# Density of Mg2Cu5 (I4/mmm) as a function of biaxial strain in the (001) plane

Mg2Cu5 (I4/mmm): vary biaxial strain in the (001) plane until the density is 6.18 g/cm³ (tolerance 0.01 g/cm³). Calculated with PBE using VASP. Runs are available only at -1.5, 0, +1.5 and +3 %.

At -1.5 %: 6.24 g/cm³. Because stretching a crystal usually lowers its density, a value that is too high calls for a step toward +1.5 %. Run at +1.5 %: 6.13 g/cm³. A line through the last two results gives about +0.1 %. Nearest setting is 0 %, result 6.19 g/cm³. This is within the tolerance around the target of 6.18 g/cm³, so the search ends here after three runs.